Ba2ZrTiO6 (Pmm2) and the strain along [001] under uniaxial stress needed for a target volume per atom

This search asks which strain along [001] under uniaxial stress gives Ba2ZrTiO6 (Pmm2) a volume per atom of 13.995 Å³, to within 0.009 Å³. Each step is an r2SCAN calculation in VASP 6.6.1. We can compute the crystal only at -0.75, 0, +0.75 and +1.5 %.

Starting at -0.75 %, we get 13.935 Å³. The value so far is too low. Since stretching a crystal usually gives it more volume, the next run moves to 0 %, which gives 13.995 Å³. This result lies close enough to the target of 13.995 Å³, and the search ends after two runs.